Among crystals of space group P-4m2 that contain palladium, one crystal with the wanted net spin moment per atom

One at a time, 8 crystals of space group P-4m2 that contain palladium are examined with PBE in VASP to find a crystal whose net spin moment per atom comes to 1.207 μB, within 0.010 μB. Each candidate's density of states near the Fermi level is known from earlier work of this kind and is shown in the following table.

```
candidate	DOS within 0.2 eV of the Fermi level (states/eV per atom)
Fe2Co3Pd3	0.8
MnFeNi3Pd3	0.7
MnFeNi4Pd2	0.7
MnCoNi3Pd3	1.1
Fe2Pd3Pt3	1.0
Mn2Ni3Pd3	0.9
FeNi3PdPt3	1.0
Fe3Pd3Pt2	0.9
```

Earlier results for crystals of space group P-4m2 that contain palladium show that those with a higher density of states near the Fermi level mostly have a smaller net spin moment per atom, and this guides the choice among the candidates. Beginning with FeNi3PdPt3, the net spin moment per atom is found to be 0.797 μB. With the value below the target, MnFeNi3Pd3 is chosen for its lower density of states near the Fermi level of 0.7 states/eV per atom. Its result is 1.206 μB. This is the crystal the search was meant to find, and it took two runs to reach it.